To locate the pressure that brings the density of ZrIr2MoSi2 (Pmc2_1) to 11.833 g/cm³ (tolerance 0.020 g/cm³), we carried out a series of PBEsol calculations with Quantum ESPRESSO. Calculations are available only at the following settings: 0, 2, 4 and 8 GPa.

At 4 GPa, the calculation gives 11.920 g/cm³. It is known that pressure raises the density. As the value so far was too high, the search moved to 0 GPa, where the result was 11.738 g/cm³. A straight line through the last two runs reaches the target at about 2.1 GPa. The nearest available setting, 2 GPa, gives 11.832 g/cm³. The tolerance is thus satisfied, and the search terminates after three runs.